**Crystals of space group R3 with a target maximum zone-centre phonon frequency without LO shift: a computational search**

The aim is to find, among 12 crystals of space group R3, a crystal whose maximum zone-centre phonon frequency without LO shift equals 171.0 cm⁻¹ to within 40.0 cm⁻¹. Candidates are evaluated successively by PET-OMat-S+D3(BJ) calculations with UPET 0.3.1. The candidates and their known mean atomic mass are listed as follows.

```
candidate	mean atomic mass (u)
Sr2CaGa3Si3H3	43
AlGa4InN6	42
Sr2CaGa3Sn3H3	65
TiPbI6	127
Li2ZrWO6	38
Li2TaSbO6	41
TiPbCl6	58
Zr3SeS5	57
Hf3Si3N8	52
Li2TiWO6	34
SnPbBr6	101
TiPbBr6	92
```

For crystals of space group R3, prior data suggest that the mean atomic mass and the maximum zone-centre phonon frequency without LO shift move in opposite directions: a higher mean atomic mass mostly coincides with a lower maximum zone-centre phonon frequency without LO shift. This relation is used to guide the search.

The initial candidate, Li2TiWO6, returns a maximum zone-centre phonon frequency without LO shift of 883.1 cm⁻¹. The result being too high, the search proceeds to TiPbBr6, whose mean atomic mass of 92 u is higher. It returns 232.2 cm⁻¹. A linear estimate places the target at a mean atomic mass of about 97 u. Among the candidates still available, SnPbBr6 (101 u) lies nearest and returns 195.5 cm⁻¹. Accordingly, this is the crystal in question, and the search ends here.